The question considered here is which thickness of a film with (100) faces brings the surface energy of TaAsP (C2/m) to 1.335 J/m², to within 0.020 J/m². It is answered by calculations in GPAW with PBEsol. Runs were possible at 4, 8, 11.9 and 15.9 Å only, and the discussion below is confined to these settings.

At 15.9 Å, the initial calculation yields a value of 1.831 J/m².
With the initial run placed at the end of the range and its result lying above the target, every remaining candidate setting lies on a single side. Of these, 11.9 Å is taken next, and it gives 1.817 J/m².
The last step moved the value in the right direction but not far enough. The next calculation is therefore made further on, at 8 Å, and gives 1.623 J/m².
Proceeding in the same direction, as the last step was insufficient, the next run at 4 Å yields 1.346 J/m².
The result agrees with the target of 1.335 J/m² to within the tolerance, so no further runs are required.

For reference, the following table lists every run in the sequence in which it was performed.

```
thickness (Å),surface energy (J/m²)
15.9,1.831
11.9,1.817
8,1.623
4,1.346
```